Here we search for one setting. What pressure brings the density of Ge2Bi2Te3SeS (Cm) to 7.832 g/cm³? We accept any result within 0.060 g/cm³. The runs use VASP with PBEsol. Runs are possible at 0, 2, 4 and 8 GPa, and at no other setting.

The first run is at 2 GPa. It gives 7.083 g/cm³.

Physics tells us that pressure raises the density. The value is too low, so we step to 8 GPa. The result is 7.844 g/cm³.

The result lies within the tolerance. The search is over after two runs.

We can go one step further on paper. Interpolating between runs, 7.832 g/cm³ exactly would come at about 7.91 GPa.